### Target density within crystals that contain aluminium

The question is which of 10 crystals that contain aluminium has a density of 3.984 g/cm³, within 0.070 g/cm³. The density is calculated for one candidate at a time with AM05 in SIESTA.

The following table lists each candidate with its mean atomic mass.

| candidate | structure | mean atomic mass (u) |
|---|---|---|
| Al3SbP2 | P3m1 | 44 |
| AlIn3As4 | Pmm2 | 84 |
| ScAlN2 | P3m1 | 25 |
| GaAlN2 | P-4m2 | 31 |
| Sc2AlN3 | P-3m1 | 26 |
| Al2In6SbAs7 | Amm2 | 87 |
| ZrAlAg | Imma | 75 |
| AlGa5P6 | P3m1 | 47 |
| AlMo4S8 | F-43m | 51 |
| LiAlSn | half-Heusler | 51 |

Among crystals that contain aluminium, a higher mean atomic mass mostly goes with a higher density. This rule comes from earlier results. It is used to pick the next candidate.

The search starts with AlIn3As4. The result is 5.131 g/cm³. This is above the target. The next candidate should have a lower mean atomic mass. The choice is AlMo4S8 (51 u), which gives 4.898 g/cm³. The target is lower. Hence GaAlN2 is tried, whose mean atomic mass is lower at 31 u. Its value is 4.709 g/cm³. The value is too high. The search moves to a lower mean atomic mass. For ScAlN2, with 25 u, the result is 3.369 g/cm³. The linear estimate from the last two results is a mean atomic mass of roughly 28 u. Sc2AlN3, with 26 u, is the closest of those left, and its result is 4.291 g/cm³. The search ends without a match. The results so far and the rule that guided the search place the wanted mean atomic mass between 25 u and 26 u. No untried candidate has a mean atomic mass in that range. The closest result was that of Sc2AlN3, at 4.291 g/cm³.